**Searching crystals that contain bromine for a wanted formation energy**

Which of these 11 crystals that contain bromine has a formation energy of −1.421 eV/atom, within 0.070 eV/atom? The formation energy is calculated with PBE+D4 in CP2K, one candidate at a time.

The table below lists the volume per atom of each candidate, as found in earlier calculations.

| candidate | structure | volume per atom (Å³) |
|---|---|---|
| CaCdBr4 | P2/m | 30.5 |
| Hg2BrN | R3m | 24.4 |
| KLiBr3 | R-3c | 28.0 |
| Rb3NaBr4 | Pm-3m | 39.4 |
| AgBr | rock salt | 23.7 |
| NaBrO3 | P2_13 | 15.5 |
| LaSbBr2N2 | Pmm2 | 24.6 |
| Cs2Rb2BrCl3 | P4mm | 35.2 |
| Sr2BrN | R-3m | 24.5 |
| Hg2PBr | R3m | 30.1 |
| KHgBr3 | R-3c | 32.7 |

Since earlier results for crystals that contain bromine show a larger volume per atom mostly going with a lower formation energy, the search follows that pattern when choosing candidates.

A first calculation for LaSbBr2N2 gives a formation energy of −0.629 eV/atom. The result is above the target, so the next candidate should have a larger volume per atom. CaCdBr4, with 30.5 Å³, comes out at −1.701 eV/atom. Drawing a straight line through the last two points, the target should sit near a volume per atom of 29.0 Å³. KLiBr3 is nearest among those left, with 28.0 Å³, and comes out at −1.432 eV/atom. This crystal is the one we were after, and the search ends.